Among 16 crystals of space group I4/mmm that contain carbon, one with a mean nearest-neighbour distance of 1.693 Å (tolerance 0.050 Å) is sought. Candidates are calculated one after the other with r2SCAN in VASP.

To guide the choice, the table below gives the known mean atomic mass of every candidate.

| candidate | mean atomic mass (u) |
|---|---|
| TiRu2CN2 | 48 |
| LaCo2C2 | 56 |
| MgC2 | 16 |
| TaNb3C2N2 | 64 |
| ZrTi2CN2 | 38 |
| SrC2 | 37 |
| Hf2Ta3C5 | 96 |
| Hf4CN3 | 96 |
| GdC2 | 60 |
| BaC2 | 54 |
| Pb4CCl4 | 109 |
| ZrTa2C3 | 82 |
| LaPt2B2C | 94 |
| CaC2 | 21 |
| Pb4CI4 | 150 |
| LaNi2B2C | 48 |

The choice of candidates is guided by earlier results for crystals of space group I4/mmm that contain carbon, in which a higher mean atomic mass mostly came with a larger mean nearest-neighbour distance.

Starting with TaNb3C2N2, we obtain a mean nearest-neighbour distance of 2.213 Å. To bring the value down, we go to a lower mean atomic mass. The candidate MgC2, at 16 u, gives 1.564 Å. A straight line through the last two results places the target at a mean atomic mass of about 26 u. The closest remaining candidate is CaC2 (21 u), which gives 1.695 Å. Since this is within the tolerance of the target, no further crystals need to be examined.